The transverse strain of ZrVTe8 (P422) and the strain along [110] under uniaxial stress needed to reach a given value

For ZrVTe8 (P422), we look for the strain along [110] under uniaxial stress that brings the transverse strain to 0.111 %, allowing a deviation of 0.020 %, and we do so by running PBEsol calculations in VASP 6.6.1. The calculations, however, can be carried out only at -1, -0.5, +0.5 and +1 %, so any answer has to come from among these settings.

Our first run is made at -1 % and returns 0.213 %. So far the result is too high. Physics tells us that a crystal that is stretched in one direction usually shrinks across it, and following that hint we move to +0.5 %, where the value comes out at -0.108 %.

A linear estimate from the last two runs places the target near -0.52 %. The nearest setting we can use is -0.5 %, and there the calculation gives 0.107 %. This meets the target of 0.111 % within the tolerance, which brings the search to an end.

The table below collects all of the runs just described, listed in the order in which they were carried out.

| strain (%) | transverse strain (%) |
|---|---|
| -1 | 0.213 |
| 0.5 | -0.108 |
| -0.5 | 0.107 |